Calculations with PBEsol in FLEUR MaX-R8.1 were used to establish at which strain along a shortest lattice vector under uniaxial stress the minimum direct gap of Hf2Se3S (single layer) comes to 0.43 eV, with a tolerance of 0.01 eV. Runs can be carried out at -1.6, -0.8, 0, +0.8 and +1.6 % and at no other settings.

The first setting tested was 0 %, giving 0.52 eV. Being above the target, this value calls for a second run to show which way to go. At -0.8 %, 0.43 eV was obtained. With 0.43 eV at -0.8 %, the target is met, and the search ends after two runs.